The aim here is to find the share of Te replaced by Se at which Ga2TeS (single layer) has a mean nearest-neighbour distance of 2.445 Å, within 0.003 Å, using r2SCAN calculations in VASP. No intermediate settings are available, as runs are limited to 0, 33.3, 66.7 and 100 %.

Starting at 66.7 % gives a value of 2.422 Å.

Too low. A single run cannot indicate the direction of change, so we try 0 % next, which gives 2.470 Å.

A linear estimate from the last two results puts the target at roughly 35 %, so the next run is at 33.3 %. It gives 2.443 Å.

With this value inside the tolerance, the workflow finishes.